**Searching crystals that contain ruthenium for a target density of states near the Fermi level**

The aim is to find, among 10 crystals that contain ruthenium, one with a density of states near the Fermi level of 0.27 states/eV per atom, to within 0.01 states/eV per atom. Candidates are calculated one after another with HSE12s, using the unnamed code.

Earlier calculations give the following values of volume per atom for the candidates.

```
candidate   structure  volume per atom (Å³)
RuSe2          rutile                19.725
TaRuGe          P-6m2                15.037
NbRuGe          P-6m2                15.034
Al4Co2AgRu     I4/mmm                12.650
RuO2           rutile                10.088
VRuGe           P-6m2                13.582
RuS2           rutile                16.844
Al4Co2RhRu     I4/mmm                12.034
RuMoGe          P-6m2                14.140
Al3NiRu2       P4/mmm                12.660
```

For crystals that contain ruthenium, earlier results suggest that volume per atom and density of states near the Fermi level rise together: a larger volume per atom usually means a higher density of states near the Fermi level. This is how the candidates are chosen.

For RuO2, the first candidate, the result is 0.13 states/eV per atom.

That is below the target, so the next candidate has a larger volume per atom: VRuGe, at 13.582 Å³. It gives 0.49 states/eV per atom.

A linear estimate through the last two points gives a volume per atom of about 11.447 Å³. The remaining crystal closest to that is Al4Co2RhRu, at 12.034 Å³. It comes out at 0.14 states/eV per atom.

From the last two results, a straight line meets the target at a volume per atom of roughly 12.609 Å³. Among those left, Al4Co2AgRu is nearest with 12.650 Å³, and its result is 0.19 states/eV per atom.

The value falls short, so the next choice is Al3NiRu2, with a larger volume per atom of 12.660 Å³. It comes out at 0.27 states/eV per atom.

So this crystal meets the target 0.27 states/eV per atom, and no further candidates need to be checked.